Matching a target mean nearest-neighbour distance in Li2NbBiO6 (R3) by varying the biaxial strain in the (0001) plane

We want to find the biaxial strain in the (0001) plane at which Li2NbBiO6 (R3) has a mean nearest-neighbour distance of 1.9950 Å, allowing a tolerance of 0.0009 Å. The calculations use MACE-MPA-0 in MACE. The available settings for this search are -1.5, -1, -0.5 and 0 %, so the answer has to be taken from these alone.

The first run, at 0 %, gives 2.0085 Å.

With the value too high, the choice of the next setting follows from the fact that stretching a crystal usually moves its atoms apart. Accordingly, −0.5 % is tried next, and it yields 2.0019 Å.

From a straight line through the latest two values, the target falls at roughly −1.02 %. Running the nearest setting, −1 %, gives 1.9956 Å.

The result is close enough to the target of 1.9950 Å, and the search stops after three runs.